The question is at which biaxial strain in the (100) plane the minimum direct gap of CsPbIBr2 (P4/mmm) reaches 1.248 eV, within 0.004 eV. I answered it with LDA calculations in Quantum ESPRESSO. The crystal structures were relaxed beforehand with PBEsol, not with the method used for these values. Only the following settings are available for the runs: -0.8, 0, +0.8 and +1.6 %.

At −0.8 % the result is 1.190 eV. Too low on the first try, and that try was already at one end of the range. So the remaining candidates all lie on one side, and the next run uses 0 %, giving 1.222 eV.

Drawing a straight line through the last two points puts the target near +0.65 %. The closest setting I can use is +0.8 %, and it gives 1.250 eV. The run at +0.8 % gives 1.250 eV, which meets the target of 1.248 eV. In all, that was three runs.

Here is the full list of runs, in the order I ran them:

| strain (%) | minimum direct gap (eV) |
|---|---|
| −0.8 | 1.190 |
| 0 | 1.222 |
| 0.8 | 1.250 |